Using BLYP in Quantum ESPRESSO, we calculate the band gap of 12 crystals of space group Cm one at a time until one comes to 0.609 eV, within 0.050 eV. Structural relaxation was carried out earlier with PBEsol and not repeated for these calculations.

The candidates and their known mean atomic masses are as follows.

```
candidate     mean atomic mass (u)
Ba3CdSiGe4                   93.67
In6SbAs4P                    95.11
Sr3CdSiGe4                   77.10
Al2GaIn2P5                   50.82
BaTaNb2O6                    60.01
MgZn2Cd3O6                   49.02
ScIn3B2N6                    41.26
Ba2SrCdSiGe4                 88.14
Al6SbAs4P                    51.19
ScGa2In3N6                   51.08
Ge3SnSe4                     81.56
Hf2SiGe3N8                   51.07
```

Among crystals of space group Cm, a higher mean atomic mass has mostly gone together with a smaller band gap in earlier results, and we use this to choose.

Our first choice is Ba2SrCdSiGe4. Its band gap is 0.000 eV.

To bring the value up, we pick BaTaNb2O6, whose mean atomic mass of 60.01 u is lower. This yields 0.000 eV.

The result lies below the target. We therefore move to ScIn3B2N6, with a lower mean atomic mass of 41.26 u, and obtain 0.606 eV.

This is the crystal we were looking for, and the search ends here.